Problem: determine the thickness of a film with (11-20) faces that gives CaAlSi (P-6m2) a density of states near the Fermi level of 0.385 states/eV per atom ± 0.007 states/eV per atom. Method: PBE, as run in GPAW 26.7.0. Runs can be carried out at 4.2, 8.4, 12.6 and 16.8 Å, and at no other setting.

The first run, at 12.6 Å, gives 0.399 states/eV per atom. With the value above the target and no trend yet known, the next run is at 8.4 Å. It yields 0.526 states/eV per atom. Since the last step led away from the target, the next run is at 16.8 Å, on the other side. It yields 0.382 states/eV per atom. The result lies within the tolerance of the target value, and the search stops after three runs.